## Tuning the band gap of ZnCr2S4 (spinel) by share of Cr replaced by Al

At which share of Cr replaced by Al does the band gap of ZnCr2S4 (spinel) reach 0.4 eV, within 0.1 eV? This was determined by PBE calculations in the unnamed plane-wave code. The available settings are limited to 25, 50, 75 and 100 %.

At 50 %, the initial calculation yields 0.9 eV. A second run at 100 % is needed to find the direction, since the value so far is too high. It returns 2.5 eV.

The last two runs, joined by a straight line, point to approximately 34 %. At 25 %, the closest available setting, the value is 0.4 eV. This value meets the target within the tolerance, and the search is therefore complete.